# How to tune the mean nearest-neighbour distance of Y (hcp) through the pressure

For Y (hcp), we want to find the pressure at which the mean nearest-neighbour distance comes to 3.3584 Å, within 0.0040 Å. We answer this with calculations using LDA in CP2K. Before we look for an answer, keep in mind that calculations can only be run at a fixed set of settings, namely 0, 1, 2 and 4 GPa.

The first run, at 2 GPa, gives 3.3994 Å.

At this point the result is too high. Here a basic fact helps us: pressure usually brings the atoms closer together. Following it, we choose 4 GPa for the next run and obtain 3.3577 Å.

Because this is within the tolerance, the search is finished after two runs.

Interpolation between the calculated points puts the exact value of 3.3584 Å at about 3.97 GPa.